**The strain along [110] under uniaxial stress at which AlCuSe2 (I-42d) reaches a chosen volume per atom**

Using PBEsol in the unnamed code, we calculate the volume per atom of AlCuSe2 (I-42d) at several values of the strain along [110] under uniaxial stress until it reaches 21.355 Å³, within 0.010 Å³. Calculations are available only at 0, +0.75, +1.5 and +2.25 %, so the answer has to be chosen from among these settings.

Starting at 0 %, the result is 21.274 Å³. As the value we have is too low, we use the fact that stretching a crystal usually gives it more volume to decide where to go next. This points to +1.5 %, for which the calculation gives 21.390 Å³. The linear estimate from the last two runs is about +1.05 %, so the next run is at the nearest available setting, +0.75 %. It gives 21.333 Å³. The search therefore stops without success. The results for +0.75 % and +1.5 %, two neighbouring settings, enclose 21.355 Å³, but neither is within the tolerance. We report +0.75 % as the closest, with 21.333 Å³, and note that a straight line between the two results reaches the target at about +1.04 %.